The effective hole mass of crystals that contain arsenic and the choice of a crystal

We now seek, among 11 crystals that contain arsenic, a crystal with an effective hole mass of 1.66 mₑ, allowing 0.06 mₑ. The effective hole mass is obtained with r2SCAN in VASP for one candidate after another. Before these calculations were made, the structures were relaxed with PBEsol, a different method.

Earlier calculations give the minimum direct gap of every candidate. These values are collected in the following table.

\begin{tabular}{lr}
\hline
candidate & minimum direct gap (eV) \\
\hline
Al3Ga2Sb2As3 (Cm) & 1.4 \\
AlInAsN3 (P2\_1) & 1.7 \\
ScAsO4 (I4\_1/a) & 4.2 \\
Li3AsO4 (I4/mmm) & 2.6 \\
Al2GaSb2As (Cm) & 1.4 \\
CaZn2As2 (P-3m1) & 0.9 \\
CaInAs (P3m1) & 0.9 \\
Al4GaAs5 (I-4) & 2.2 \\
AlGa4As3P2 (R3m) & 1.4 \\
AlGa2AsP2 (I-4m2) & 1.8 \\
Al2SbAs (P-4m2) & 1.1 \\
\hline
\end{tabular}

The choice is guided by what earlier results show for crystals that contain arsenic: a larger minimum direct gap usually comes with a larger effective hole mass.

We begin with Al2SbAs and obtain 0.22 mₑ. Since the value is too low, the next candidate is Li3AsO4, with a larger minimum direct gap of 2.6 eV. Its result is 1.37 mₑ. To bring the value up, we move to a larger minimum direct gap and take ScAsO4, at 4.2 eV. The calculation gives 1.63 mₑ. The search ends with ScAsO4, whose value of 1.63 mₑ is close enough to 1.66 mₑ. It took three runs.